### Zr2SiGeO8 (I-4): matching a target uniaxial stress through the strain along [110] under uniaxial stress

Our goal was a uniaxial stress of 6.34 GPa, within 0.70 GPa, for Zr2SiGeO8 (I-4). The question was which strain along [110] under uniaxial stress gave this, and we found out by calculation with MACE-MPA-0+D3(BJ) in MACE. We could only run calculations at -2.4, -1.2, +1.2 and +2.4 %, so we limited the search to these settings.

As a starting point we chose −2.4 %. The result was −6.79 GPa.

We were too low at this stage. Since more stretching needs more tensile stress, we moved to −1.2 %, on the side that should correct this. That run gave −3.34 GPa.

The last two runs defined a straight line, which met the target at about +2.2 %. We chose +2.4 % as the nearest setting, and it gave 6.33 GPa.

This met the target of 6.34 GPa within the tolerance, so we stopped.